**Tuning the bulk modulus of TaSN (P4/nmm) by changing the share of S replaced by Se**

Suppose we need the bulk modulus of TaSN (P4/nmm) to be 217 GPa, to within 1 GPa. At which share of S replaced by Se does that happen? Calculations with PBEsol in the unnamed code can tell us. For this question, the allowed settings are 0, 25, 50, 75 and 100 %. A run at any other setting is not possible.

To begin, a run at 100 % yields 197 GPa.

The first run already used a setting at the end of the range, and its value came out too low. That leaves only the settings on one side of it, so the next run uses 50 %. It gives 210 GPa.

A straight line through the last two runs reaches the target at about 23 %. The nearest available setting is 25 %, which gives 217 GPa.

That is within the tolerance of the target, so the search is finished.